Among 11 crystals that contain carbon, we seek one whose formation energy is −0.4773 eV/atom within 0.0600 eV/atom, calculating candidates one by one with PBEsol in VASP 6.6.1. Earlier calculations give the volume per atom of each candidate, as listed in the table below.

```
candidate   structure  volume per atom (Å³)
GeSn3C2            Cm                 19.40
Pb9C              I-4                 30.20
Sc2CF2          P-3m1                 12.68
Cu2CN2         I4/mmm                 11.89
ZrHfWC3          P3m1                 11.59
Si4PbC5          P3m1                 11.71
GeC2O6           C222                 10.49
Ti4TaW3C4          Cm                 12.57
In2CO            R-3m                 13.46
ZnGeSeC    I2_12_12_1                 16.63
RbTi2PC          P4mm                 22.59
```

For crystals that contain carbon, previous results indicate that the formation energy tends to be higher when the volume per atom is larger. This tendency informs which candidate is tried. We begin with Pb9C, which gives 0.4278 eV/atom. The next candidate, RbTi2PC, has a smaller volume per atom, namely 22.59 Å³, since the last result was too high. Its value is −0.4223 eV/atom. As the value lies within the tolerance of the target, this crystal is the one sought, found after two runs.